**Band gap of KNbO3 (cubic perovskite) as a function of biaxial strain in the (001) plane**

Calculations with G0W0@PBEsol in VASP are used to find the biaxial strain in the (001) plane at which KNbO3 (cubic perovskite) has a band gap of 2.49 eV, within 0.01 eV. The geometries used here were obtained from an earlier relaxation with PBEsol. Runs are restricted to 0, +0.75, +1.5 and +2.25 %.

At 0 %, a value of 2.59 eV is obtained in the first run. The first run was made at one end of the available settings, and its value was too high. Only settings on one side remain, so +0.75 % was run next. It gave 2.53 eV. By linear estimate, the target should be reached at about +1.25 %. The next run is therefore made at +1.5 %, which gives 2.47 eV. No setting gives a result within the tolerance. The target of 2.49 eV lies between the results for the neighbouring settings +0.75 % and +1.5 %, but neither is close enough. The closest is +1.5 %, with 2.47 eV. A straight line between the two results reaches 2.49 eV at about +1.25 %.